Calculations with MACE-MPA-0 in MACE were used to find the pressure at which ZrHf2MoN4 (P3m1) has a lattice parameter c of 11.210 Å, within 0.005 Å. Runs can only be carried out at the following settings: 0, 2.5, 5, 7.5 and 10 GPa.

The first run, at 0 GPa, gave 11.278 Å. So far the value is too high. The next setting, 5 GPa, was picked on the side indicated by the fact that pressure usually shortens the lattice parameters, and it gave 11.229 Å. From a straight line through the last two runs, the target is expected at about 6.9 GPa. The closest available setting is 7.5 GPa, and it gave 11.207 Å. The tolerance is met by this value, so the search was concluded.